**Finding a chosen shear modulus among crystals of space group Pm-3m**

The aim is to find, among 14 crystals of space group Pm-3m, a crystal whose shear modulus is 88 GPa, to within 4 GPa. Candidates are calculated one after the other using SevenNet-0 in SevenNet. The table below lists the mean nearest-neighbour distance of each candidate, taken from earlier calculations.

```
candidate  mean nearest-neighbour distance (Å)
Ca4Te3Se                                  3.16
CoPd3Si8                                  2.36
ZrHf3N4                                   2.28
Ca3GeP                                    2.91
CaMg3Se4                                  2.82
Ca3GeAs                                   2.99
Zr3InN4                                   2.31
YGa3N4                                    2.25
Bi                                        3.28
TiPd3Si8                                  2.50
Sn3PbS4                                   2.94
Ca3GeN                                    2.62
TiGa3N4                                   2.14
Hf3VC4                                    2.28
```

Among crystals of space group Pm-3m, a larger mean nearest-neighbour distance has mostly gone with a lower shear modulus in earlier results. That is a useful guide for picking the next candidate. Starting with Hf3VC4, the calculation gives 147 GPa. Since the result is above the target, a crystal with a larger mean nearest-neighbour distance comes next. CaMg3Se4, at 2.82 Å, gives 30 GPa. A linear estimate from the last two results points to a mean nearest-neighbour distance of about 2.55 Å. TiPd3Si8, at 2.50 Å, is the nearest of those left, and its result is 2 GPa. Against the rule of thumb, TiPd3Si8 ends up further from the target. Clearly the mean nearest-neighbour distance is not the only thing that matters here, so the search continues. To bring the value up, a crystal with a smaller mean nearest-neighbour distance is needed. Zr3InN4, with a mean nearest-neighbour distance of 2.31 Å, gives 88 GPa. So this is the crystal in question, and the search stops after four runs.